# Picking out one of the crystals of space group P1 by its volume per atom

The question is which of 13 crystals of space group P1 reaches a volume per atom of 27.642 Å³, give or take 0.700 Å³. Each candidate gets its own PBEsol calculation in the unnamed plane-wave code. What we do know up front is the mean atomic mass of every candidate:

```
candidate      mean atomic mass (u)
In2Se2S                        83.9
Zn2HgSe3                       94.7
In4Cu4TeSe3S4                  75.4
Al2GaInSbN3                    50.3
Si3GeAs4SeO                    55.2
GaAg2BSeS3                     58.9
Zn2Cd4Te5S                    104.2
Y5In3O12                       49.0
GaFe2AgTe4                    100.0
Zn2HgS3                        71.3
Zn2CdHg3Te6                   134.2
Zn2HgTe3                      119.0
TaNbV2O10                      38.3
```

In crystals of space group P1, the trend from earlier results is that the volume per atom is mostly larger where the mean atomic mass is higher. We'll let that guide the choice. We start with TaNbV2O10, and its volume per atom comes out at 12.912 Å³. This is too low. A crystal with a higher mean atomic mass is next. This is Zn2Cd4Te5S, with a mean atomic mass of 104.2 u. It gives 30.130 Å³. A linear estimate from the last two runs points to a mean atomic mass of around 94.7 u. So next is Zn2HgSe3, at 94.7 u, and the result is 21.814 Å³. The linear estimate from the last two results says mean atomic mass should be about 101.4 u. We take GaFe2AgTe4, with 100.0 u, the closest left, and get 27.509 Å³. That's within the tolerance of the target, so we have found our crystal.